This section determines the pressure that gives AuBr (I4_1/amd) a density of 8.74 g/cm³, within 0.10 g/cm³, from MACE-MPA-0 calculations in MACE. The available settings are limited to 0, 2, 4 and 6 GPa.

We start at 0 GPa and obtain 7.17 g/cm³. So far the result is too low. From physics, pressure raises the density. This points to 2 GPa, and the run gives 8.05 g/cm³. From a straight line through the two most recent runs, the target lies at roughly 3.6 GPa. At 4 GPa, the closest available setting, we find 8.68 g/cm³. The result meets the target of 8.74 g/cm³ within the tolerance, so the search stops after three runs.